For Mg2ZnCdS4 (Pm), the biaxial strain in the (010) plane is sought that gives a band gap of 1.777 eV, with a tolerance of 0.010 eV. All runs use PBEsol in VASP. The available settings are limited to 0, +0.75, +1.5 and +2.25 %, and each run uses one of these.

First setting: +1.5 %. Result: 1.857 eV.
Above target, direction unknown. Second run at 0 %: 2.000 eV.
A straight line through the last two runs reaches the target at about +2.34 %. The nearest available setting is +2.25 %, which gives 1.779 eV.
The result agrees with the target of 1.777 eV to within the tolerance, so the search is complete after three runs.